Finding the biaxial strain in the (0001) plane at which AlGa2InSe4 (P3m1) reaches a target density

This section seeks the biaxial strain in the (0001) plane that brings the density of AlGa2InSe4 (P3m1) to 4.70 g/cm³, within 0.01 g/cm³. The calculations are done with PBE+D3(BJ) in VASP. Only the settings -2, -1, 0, +1 and +2 % were available for the runs.

With 0 % as the first setting, the result is 4.83 g/cm³.

It is known that stretching a crystal usually lowers its density. With the present value too high, the next run therefore uses +2 %, which yields 4.70 g/cm³.

This is within the tolerance, so the search ends here.